Matching the mean nearest-neighbour distance of Ga5As2P3 (R3m) to a target through the biaxial strain in the (0001) plane

At which biaxial strain in the (0001) plane does the mean nearest-neighbour distance of Ga5As2P3 (R3m) reach 2.4476 Å, within 0.0010 Å? Calculations with GFN1-xTB in tblite 0.8.0 answer this. Runs are available only at -2.25, -1.5, -0.75 and 0 %.

The run at -2.25 % comes first and gives 2.4280 Å. Because stretching a crystal usually moves its atoms apart, a result that is too low points to -1.5 %. That run gives 2.4378 Å. From a straight line through the last two runs, the estimate is -0.75 %. The run at -0.75 %, nearest to it, gives 2.4471 Å. That matches 2.4476 Å within tolerance, so the search stops here, after three runs.